Of 12 crystals with the fcc structure, the aim was to identify one with an elastic constant C11 of 106.86 GPa, to within 20.00 GPa. The elastic constant C11 was obtained with r2SCAN in the unnamed code, candidate by candidate. The table below lists the mean nearest-neighbour distance of the candidates, as obtained in earlier calculations.

| candidate | mean nearest-neighbour distance (Å) |
|---|---|
| Ru | 2.6761 |
| Cu | 2.5283 |
| Sn | 3.3843 |
| Sc | 3.2872 |
| Re | 2.7533 |
| Ti | 2.9066 |
| Zr | 3.2062 |
| In | 3.3400 |
| Ga | 2.9334 |
| Ag | 2.9025 |
| Tc | 2.7236 |
| Hf | 3.1643 |

For crystals with the fcc structure, a larger mean nearest-neighbour distance had mostly coincided with a lower elastic constant C11 in earlier results, so candidates were selected with this in mind.

The search began with Cu, which gave 200.94 GPa.

The result was too high. A candidate with a larger mean nearest-neighbour distance was therefore chosen, Ru at 2.6761 Å, and it gave 511.08 GPa.

With Ru, the value moved further from the target, against expectation. This indicated that other factors besides the mean nearest-neighbour distance played a part, and the search continued. As the result lay above the target, Sc was taken next for its larger mean nearest-neighbour distance of 3.2872 Å, and it gave 61.78 GPa.

A straight line through the last two results gave about 3.2259 Å for the mean nearest-neighbour distance at the target. The candidate left closest to this was Zr, at 3.2062 Å, and it gave 113.78 GPa.

This was the crystal that had been sought, and the search ended there.